At what uniaxial strain along x would the band gap of BN (wurtzite) reach 4.66 eV, within 0.01 eV? Calculations with PBEsol in the unnamed plane-wave code were used to find out. Only a fixed set of settings was available for the simulations: -3, -2.4, -1.8, -1.2, -0.6 and 0 %.

The initial run was made at -0.6 % and gave 4.91 eV. The value was above the target, but one run gave no direction, so the next was made at -1.8 %, giving 4.79 eV. A straight line through the last two runs reached the target at about -3.10 %. The nearest available setting was -3 %, which gave 4.66 eV. That settled it. The result lay within the tolerance, and three runs had been enough.